Which pressure gives the volume per atom we want for HfSiO4 (P-42_1m)

This search looks for the pressure at which the volume per atom of HfSiO4 (P-42_1m) hits 9.83 Å³ to within 0.02 Å³, using PET-MAD-S 1.6 as implemented in UPET. Runs are possible only at 0, 2.5, 5 and 10 GPa.

At 2.5 GPa the result is 9.93 Å³. The value so far is too high. Since pressure lowers the volume per atom, the next setting to try is 5 GPa, which gives 9.84 Å³. This is close enough to the target of 9.83 Å³, and the search stops after two runs.